Finding the strain along [001] under uniaxial stress at which Hf2GeN4 (I-42d) reaches a target minimum direct gap

Calculations with r2SCAN+D3(BJ)-ATM+SOC in the unnamed code are used to determine the strain along [001] under uniaxial stress at which the minimum direct gap of Hf2GeN4 (I-42d) equals 2.007 eV, within a tolerance of 0.008 eV. Runs are available at -2.4, -1.2, 0, +1.2 and +2.4 % and at no other settings.

Starting at -1.2 %, the value comes out as 2.054 eV. This is too high. Since a single run does not show in which direction to proceed, a second run is made at -2.4 %. It gives 2.010 eV. The result falls within the tolerance, and the search stops after two runs.